Effect of biaxial strain in the (110) plane on the density of Ba2ZrTiO6 (P4mm)

Calculations with PBEsol in the unnamed plane-wave code locate the biaxial strain in the (110) plane that brings the density of Ba2ZrTiO6 (P4mm) to 6.191 g/cm³, within 0.010 g/cm³. Results are available solely for -3, -2, -1 and 0 %.

A first calculation at -2 % yields 6.358 g/cm³.

It is known that stretching a crystal usually lowers its density. As the value obtained so far is too high, -1 % is chosen next and yields 6.269 g/cm³.

A linear estimate places the target at about -0.1 %. The run at the nearest setting, 0 %, yields 6.185 g/cm³.

The target of 6.191 g/cm³ is thus met within the tolerance.